**Which of the crystals that contain aluminium reaches the wanted minimum direct gap**

The aim is to find, among 10 crystals that contain aluminium, a crystal whose minimum direct gap is 1.221 eV to within 0.100 eV. The minimum direct gap was computed with PBE in CP2K, one candidate at a time. We did not relax the structures again. They had already been relaxed with PBEsol. The mean atomic mass of every candidate is known in advance and is listed below.

| candidate | mean atomic mass (u) |
|---|---|
| AlGaIn2N4 (P3m1) | 48 |
| Al3Ga2As3P2 (R3m) | 51 |
| Al2In3SbAs4 (Cm) | 82 |
| Al2O3 (R3m) | 20 |
| La2YAlO6 (P4/mmm) | 49 |
| AlAgS2 (P3m1) | 50 |
| Sc3AlN4 (C2/m) | 27 |
| YAlN2 (Pmmn) | 36 |
| YAlIn2O6 (R3) | 44 |
| Al2SnO5 (Cmcm) | 32 |

The choice is guided by earlier results for crystals that contain aluminium: those with a higher mean atomic mass mostly have a smaller minimum direct gap.

The search begins with Al2In3SbAs4. Its minimum direct gap is 0.360 eV. This is below the target, so we turned to Al3Ga2As3P2, whose mean atomic mass of 51 u is lower. Its result is 1.265 eV. This crystal satisfies the target of 1.221 eV, which ends the search.